At what biaxial strain in the (010) plane does EuZnSiSe4 (Ama2) reach a density of 5.661 g/cm³, within 0.008 g/cm³? I addressed this with a series of LDA calculations in VASP. Calculations can be carried out only at the following settings: -1, -0.5, 0, +0.5 and +1 %.

The initial calculation at 0 % resulted in 5.645 g/cm³.

Given that stretching a crystal usually lowers its density, and that the value so far was too low, the appropriate next setting was -0.5 %. At this setting I found 5.683 g/cm³.

Neither -0.5 % nor 0 % brought the result within the tolerance, although these adjacent settings bracket the target of 5.661 g/cm³. The best of the two is 0 %, at 5.645 g/cm³. By linear interpolation, the target would be met at approximately -0.21 %.